At what biaxial strain in the (10-10) plane does the maximum zone-centre phonon frequency without LO shift of Ba2LaTaO6 (R-3) reach 728 cm⁻¹, within 2 cm⁻¹? This is determined by calculations with MACE-MPA-0 in MACE 0.3.16. The runs are restricted to the settings -2.4, -1.2, 0, +1.2 and +2.4 %. Intermediate values cannot be computed.

A first run is made at 0 %. It gives 740 cm⁻¹. This is too high. One run does not show which direction to take, so a second run is made at -2.4 %. It gives 756 cm⁻¹. The last step went the wrong way, so the next run is at +2.4 %, on the other side. It gives 722 cm⁻¹. From a straight line through the last two points, about +1.6 % is expected to meet the target. The nearest setting is +1.2 %, and it gives 729 cm⁻¹. Since this is within the tolerance, the search is closed, having taken four runs in total.